Out of 11 crystals of space group P-1, I want one whose density comes to 6.16 g/cm³ within 0.20 g/cm³. The calculations use PBE in the unnamed code, and I do them for one candidate at a time. The mean atomic mass is already known for every candidate and is listed below.

| candidate | mean atomic mass (u) |
|---|---|
| B2C | 11.21 |
| BeTeS4 | 44.14 |
| Ba | 137.33 |
| MgO | 20.15 |
| CuSb5 | 112.06 |
| WCl2F4 | 47.25 |
| AlH5 | 5.34 |
| Na3AlO3 | 20.56 |
| Os | 190.23 |
| BF | 14.90 |
| Al | 26.98 |

Among crystals of space group P-1, a higher mean atomic mass has mostly gone with a higher density in earlier results, so I chose the next candidate on that basis.

For AlH5, the first candidate, I get 1.22 g/cm³. The value lies below the target, which points to a higher mean atomic mass. The next candidate is WCl2F4, with 47.25 u, and it yields 2.96 g/cm³. A linear estimate from the last two results points to a mean atomic mass near 124.33 u. The closest remaining crystal is CuSb5, at 112.06 u, which gives 6.54 g/cm³. I stopped the search at this point. According to the results so far and the rule that guided the selection, a suitable crystal would need a mean atomic mass between 47.25 u and 112.06 u. No remaining candidate on my list meets that condition. The nearest I reached was 6.54 g/cm³, for CuSb5, over three runs in total.